### Pressure as a means of setting the volume per atom of KNbO3 (P4mm)

We seek the pressure at which the volume per atom of KNbO3 (P4mm) equals 11.94 Å³ to within 0.20 Å³. The calculations use PBE as implemented in the unnamed plane-wave code. Runs are limited to -2, -1, 0, 1.8, 9, 18, 30, 45 and 60 GPa, and no intermediate settings are available.

At 0 GPa, the starting point, the result is 13.46 Å³. Physically, pressure lowers the volume per atom. As the value so far is too high, the next run was made with 30 GPa, which yields 11.48 Å³. From the last two runs, a linear estimate puts the target at roughly 23.0 GPa. The run at 18 GPa, the nearest available setting, gives 12.01 Å³. This agrees with the target of 11.94 Å³ within the tolerance, and the search ends after three runs.

The table below gives the complete set of runs described here, in chronological order.

| pressure (GPa) | volume per atom (Å³) |
|---|---|
| 0 | 13.46 |
| 30 | 11.48 |
| 18 | 12.01 |